Task: find the pressure at which Rb2SnBr6 (Fm-3m) has a band gap of 1.70 eV (tolerance 0.01 eV). Calculations are run with LAK in VASP 6.6.1. Runs are possible only at the following settings: 0, 1, 2, 3 and 4 GPa.

A first run at 0 GPa gives 1.80 eV.

Since the first run, at the outermost setting, came out too high, the search is confined to the settings on one side of it. The next run, at 2 GPa, gave 1.70 eV.

This is within the tolerance, and the search ends.